Searching crystals of space group I4mm for a given elastic constant C33

Which of 12 crystals of space group I4mm has an elastic constant C33 of 452.4 GPa, within 10.0 GPa? The elastic constant C33 is calculated with MACE-MPA-0 in MACE, one candidate at a time.

The table below lists the volume per atom of every candidate, taken from earlier calculations.

| candidate | volume per atom (Å³) |
|---|---|
| CoPt3Si4 | 13.749 |
| La3BiCl4O4 | 19.769 |
| BaCa3Sb2O | 28.653 |
| TiCu2AgMo | 14.914 |
| NaLi2CuO2 | 12.114 |
| CoPtRuSi6 | 14.726 |
| ScBiTeO2 | 18.568 |
| NiPt3Si4 | 13.819 |
| ZrTi3CrN5 | 10.094 |
| InCu2AgAu2 | 17.954 |
| VCoRuSi6 | 14.173 |
| HfTi2N2O | 10.648 |

For crystals of space group I4mm, earlier results show that volume per atom and elastic constant C33 mostly move in opposite directions: a larger volume per atom usually means a lower elastic constant C33. The choice follows from this.

We begin with VCoRuSi6. Its elastic constant C33 comes out as 253.9 GPa.

The value falls short of the target, which points to a crystal with a smaller volume per atom. ZrTi3CrN5 has 10.094 Å³, and its calculation gives 445.6 GPa.

This is the crystal we were looking for, so the search ends here.